**Controlling the volume per atom of AlGa2N3 (Cmc2_1) by strain along [010] under uniaxial stress**

For AlGa2N3 (Cmc2_1), we seek the strain along [010] under uniaxial stress at which the volume per atom comes to 11.173 Å³ within 0.010 Å³, using PET-OMat-S+D3(BJ) calculations in UPET 0.3.1. Calculations are available only at 0, +1.2, +2.4 and +3.6 %, so the answer must be chosen from these settings.

In the first run, at +3.6 %, the value obtained is 11.349 Å³. Because stretching a crystal usually gives it more volume, a value that is too high calls for a move to +2.4 %. That setting gives 11.276 Å³. A linear estimate places the target at about +0.7 %. At +1.2 %, the nearest available setting, the result is 11.203 Å³. A further step in the same direction, to 0 %, gives 11.130 Å³, the last one having fallen short of the target. Neither 0 % nor +1.2 % reaches 11.173 Å³ within the tolerance, although their results enclose it and the two settings are neighbours. The better of them is +1.2 %, giving 11.203 Å³. A straight line between their results meets the target at about +0.7 %.